We searched 11 crystals that contain oxygen for one with a density of 5.99 g/cm³, within 0.10 g/cm³, calculating the density of each candidate in turn with SevenNet-0 in SevenNet.

The following table lists the mean atomic mass, already known for each candidate.

| candidate | structure | mean atomic mass (u) |
|---|---|---|
| TaFeSn2O6 | P4/mmm | 57.0 |
| Co2CuO4 | spinel | 35.1 |
| MgCO3 | Pnma | 16.9 |
| VCdAgO4 | Pnma | 47.9 |
| Sr2TiPbO6 | P4mm | 52.6 |
| TiNb3O8 | Cmmm | 37.9 |
| BaZr2SnO6 | Pmm2 | 53.4 |
| Cs2YTa2O8 | P4/mmm | 65.0 |
| HfSi2SnO8 | P3 | 40.1 |
| InCuO2 | R-3m | 52.6 |
| Na5In3O4 | I4/mmm | 43.6 |

We used a trend seen in earlier results for crystals that contain oxygen: a higher mean atomic mass mostly went with a higher density. First, MgCO3 was calculated, giving a density of 2.80 g/cm³. That was too low, so a crystal with a higher mean atomic mass came next: VCdAgO4, whose mean atomic mass was 47.9 u. It gave 5.65 g/cm³. Since the value was too low, the next candidate had a higher mean atomic mass. This was Sr2TiPbO6, with a mean atomic mass of 52.6 u, and it gave 6.03 g/cm³. This crystal met the requirement, and no further candidates were checked.